### Finding the strain along [1-100] under uniaxial stress that brings SnS2 (CdI2 type) to a chosen transverse strain

We look for the strain along [1-100] under uniaxial stress that brings the transverse strain of SnS2 (CdI2 type) to 0.16 %, within 0.03 %, using PBE+D3(BJ) calculations in CP2K. Each candidate setting must come from this list: -1, -0.5, +0.5 and +1 %.

The search opens at -1 % with a result of 0.31 %. So far the result is too high, and physics points the way: a crystal that is stretched in one direction usually shrinks across it. The search therefore tries +0.5 % and obtains -0.15 %.

Fitting a straight line to the last two runs, we expect the target at about -0.51 %. The run at -0.5 %, the nearest setting, returns 0.15 %. This one is within the tolerance, and the search finishes.